Screening films with (001) faces that contain tungsten for a chosen surface energy

Which of these 10 films with (001) faces that contain tungsten has a surface energy of 4.28 J/m²? We accept anything within 0.10 J/m² and check candidates one by one with r2SCAN calculations in the unnamed code.

Here is the mean nearest-neighbour distance for each candidate, known from earlier calculations:

```
candidate      crystal structure    film  mean nearest-neighbour distance (Å)
W(001)                       bcc   6.4 Å                               2.6050
TiIr2WO8(001)               Immm   9.8 Å                               1.9367
WP(001)                     Pnma  12.5 Å                               2.4496
CuWO4(001)                  P2/c   5.0 Å                               1.7935
TiWO4(001)               P-42_1m  11.6 Å                               1.9146
WMo2Si6(001)                C222  13.2 Å                               2.5051
In2WO6(001)             P4_2/mnm  19.3 Å                               1.9644
WMoC(001)               P2_12_12   6.0 Å                               2.0752
W2MoSi6(001)                C2/m  13.4 Å                               2.5377
WPbO4(001)                I4_1/a  14.9 Å                               1.9140
```

For films with (001) faces that contain tungsten, earlier results suggest that a larger mean nearest-neighbour distance mostly goes with a higher surface energy. That tells us which candidate to try. The first candidate is CuWO4(001), which gives 0.77 J/m². With the value below the target, W(001) is tried next for its larger mean nearest-neighbour distance of 2.6050 Å. The result is 4.29 J/m². This result is close enough to 4.28 J/m², which makes it the crystal we were after.